This search looks for the strain along [010] under uniaxial stress at which the uniaxial stress of Al2In2P3N (Pmm2) comes to −3.430 GPa, within 0.500 GPa. Each run uses r2SCAN in the unnamed plane-wave code. Only the values -3, -1.5, +1.5 and +3 % can be sampled in the calculations.

We start at +1.5 %. The result is 1.990 GPa.

The last value was too high. It is known that more stretching needs more tensile stress. This points to −3 % as the next setting. The run gave −4.470 GPa.

A setting between −3 % and +1.5 % is next, since the target lies between their results. At −1.5 %, the value is −2.152 GPa.

The search stops here with no result within the tolerance. The neighbouring settings −3 % and −1.5 % bracket the target of −3.430 GPa. The closer one is −3 %, at −4.470 GPa. A linear estimate between them puts the target at about −2.3 %.

All runs described above are listed below in the order they were made.

| strain (%) | uniaxial stress (GPa) |
|---|---|
| 1.5 | 1.990 |
| −3 | −4.470 |
| −1.5 | −2.152 |